### Finding the pressure that gives LiCoO2 (R-3m) the transverse speed of sound we want

At which pressure does LiCoO2 (R-3m) reach a transverse speed of sound of 4.607 km/s, within 0.020 km/s? We answer that by running PBEsol calculations in Quantum ESPRESSO 7.5. Keep in mind that the choices are 0, 5, 10 and 15 GPa. We can't do a run at any other setting.

First try: 0 GPa, which gives 4.212 km/s.

Here the first run already used the outermost setting and landed too low. With only one side left to try, we take 5 GPa, and the result is 4.366 km/s.

A linear estimate based on the last two runs says about 12.8 GPa. The nearest setting we have is 15 GPa, giving 4.611 km/s.

That lands inside the tolerance around the target of 4.607 km/s, so we stop.

For reference, this is the full list of runs, kept in the order we ran them.

```
pressure (GPa)  transverse speed of sound (km/s)
0                                          4.212
5                                          4.366
15                                         4.611
```